Search among films that contain oxygen for a given electron affinity

The aim was to find which of 11 films that contain oxygen had an electron affinity of 4.65 eV, within 0.10 eV. The electron affinity was calculated with PBE+D3 in GPAW 26.7.0, one candidate at a time. The crystal structures had been relaxed beforehand with PBEsol.

Values of the band gap, taken from earlier calculations, were available for all candidates and are listed below.

| candidate | crystal structure | film | band gap (eV) |
|---|---|---|---|
| GeTe2O6(010) | P2_1/c | 13.8 Å | 2.427 |
| GaInO3(0001) | R-3 | 9.4 Å | 1.901 |
| SiO2(001) | P4_12_12 | 7.0 Å | 3.951 |
| Li2AlGaO4(010) | C2/m | 5.7 Å | 3.086 |
| Sn3PbO8(100) | Cmmm | 6.8 Å | 0.988 |
| MgO(110) | rock salt | 17.9 Å | 2.204 |
| Ga2O3(100) | C2/m | 17.9 Å | 2.284 |
| AgIO4(100) | I-42m | 7.8 Å | 0.451 |
| CdO(110) | zinc blende | 10.8 Å | 0.449 |
| Cd2H2BrClO2(11-20) | P3m1 | 9.2 Å | 2.698 |
| Bi2SeO2(101) | I4/mmm | 11.1 Å | 1.389 |

The choice of candidates followed earlier results for films that contain oxygen, in which a larger band gap mostly came with a smaller electron affinity.

1. The first candidate was SiO2(001), with an electron affinity of 3.84 eV.
2. The value lay below the target. Li2AlGaO4(010), with a smaller band gap of 3.086 eV, was calculated next and gave 3.02 eV.
3. Contrary to the rule of thumb, Li2AlGaO4(010) gave a result further from the target. The band gap evidently did not decide everything, and the search continued. Since the value was below the target, the search moved to a smaller band gap with GaInO3(0001), at 1.901 eV, which gave 4.58 eV.

The result matched the target of 4.65 eV within the tolerance, so this crystal was the one sought.